At which pressure does P (Cmce) reach a volume per atom of 17.492 Å³, within 0.060 Å³? We answer this with PBE+D3(BJ) calculations in VASP. The available settings are 0, 0.5, 1 and 2 GPa, and runs are limited to these.

We start at 0 GPa and obtain 17.657 Å³.
So far the result is too high. Given that pressure lowers the volume per atom, 0.5 GPa is the natural next step, and it gives 17.349 Å³.
Closest to 17.492 Å³ is 0.5 GPa, with 17.349 Å³, but it still lies outside the tolerance, as does its neighbour in the pair 0 GPa and 0.5 GPa. The target lies between their results. Drawing a straight line between them, it would be met at about 0.27 GPa.